The aim is to find the biaxial strain in the (100) plane at which HfPtS4 (P2/m) has a density of 6.89 g/cm³, within 0.01 g/cm³. The runs use PET-OMat-S+D3(BJ) in UPET 0.3.1. Runs can be made at 0, +0.8, +1.6 and +2.4 % only.

The first run is made at +2.4 %. The result is 6.84 g/cm³.
So far the value was too low. The search moved to +0.8 % because stretching a crystal usually lowers its density. This run gave 6.93 g/cm³.
The last two runs define a straight line. It meets the target at about +1.51 %. The next run is at +1.6 %, the nearest setting. The result is 6.89 g/cm³.
The value is within the tolerance of the target, so the search stopped.